We searched for the biaxial strain in the (010) plane that brings the density of BN (Fmm2) to 2.326 g/cm³ within 0.008 g/cm³, calculating each setting with GFN1-xTB in tblite. Calculations are available only at -3.6, -2.4, -1.2 and 0 %, so the answer is limited to these settings.

The first run, at 0 %, gives 2.219 g/cm³.
It is known that stretching a crystal usually lowers its density. As the value so far is too low, the search turned to -1.2 %, where the result was 2.269 g/cm³.
The last two runs, joined by a straight line, suggest roughly -2.6 %, and the nearest setting we could use, -2.4 %, yields 2.321 g/cm³.
The target, 2.326 g/cm³, is thus reached within the tolerance after three runs, and the search ends.